Which pressure yields the wanted lattice parameter a for CdTe (zinc blende)

Task: find the pressure at which the lattice parameter a of CdTe (zinc blende) reaches 6.4019 Å, within 0.0080 Å. Calculations with PBEsol in VASP answer this. At 0, 1, 2 and 4 GPa a run is possible, and at no other setting.

The first run, at 1 GPa, gives 6.4442 Å. The value so far is too high. Since pressure usually shortens the lattice parameters, the next setting is 4 GPa. It gives 6.3231 Å.

By a linear estimate, the target lies near 2.0 GPa. The next run uses the nearest setting, 2 GPa, and returns 6.3997 Å. Here the search ends, since the result is within the tolerance.